## Pressure of CdCu2GeSe4 (I-42m) as a function of isotropic strain

The isotropic strain is sought at which the pressure of CdCu2GeSe4 (I-42m) comes to 5.2 GPa, within 0.3 GPa. The pressure is calculated with PBEsol in the unnamed plane-wave code. The admissible settings are -3, -2.25, -1.5 and -0.75 %, and no others.

At -3 %, the first run gives 7.6 GPa. The value so far is too high. Since compressing the lattice raises the pressure, the next setting is -1.5 %, on the side this indicates. It gives 3.4 GPa. The last two runs, joined by a straight line, put the target near -2.14 %. Run at -2.25 %, the closest available: 5.3 GPa. This is close enough to the target, and the search ends here after three runs.

All runs described above are listed below in the order in which they were made.

```
strain (%)  pressure (GPa)
-3                     7.6
-1.5                   3.4
-2.25                  5.3
```